This entry searches 10 crystals that contain tantalum for a formation energy of −0.2972 eV/atom, within 0.0500 eV/atom. Each candidate is calculated in turn with r2SCAN in the unnamed code. For each candidate, the volume per atom is known from earlier calculations. The values follow.

| candidate | structure | volume per atom (Å³) |
|---|---|---|
| TaWSiC | P3m1 | 13.13 |
| Ta2NbWSi4 | Pmm2 | 15.70 |
| TaNbW2 | Cmm2 | 16.82 |
| ZrTaCN | R3m | 11.66 |
| Ti3TaMn4 | C2/m | 13.29 |
| ZrTaW | Imma | 19.00 |
| TaPdSi | P-62m | 14.98 |
| TaCo2Ir | P4/mmm | 12.84 |
| SrTaO3 | cubic perovskite | 13.10 |
| TiTaSi4 | F222 | 14.20 |

The choice is guided by earlier results for crystals that contain tantalum. In these, a larger volume per atom mostly comes with a higher formation energy. TaWSiC is calculated first. It gives −0.1531 eV/atom. The result is above the target. The next candidate should have a smaller volume per atom. TaCo2Ir, at 12.84 Å³, gives −0.3033 eV/atom. That is close enough to −0.2972 eV/atom. This crystal is the one looked for.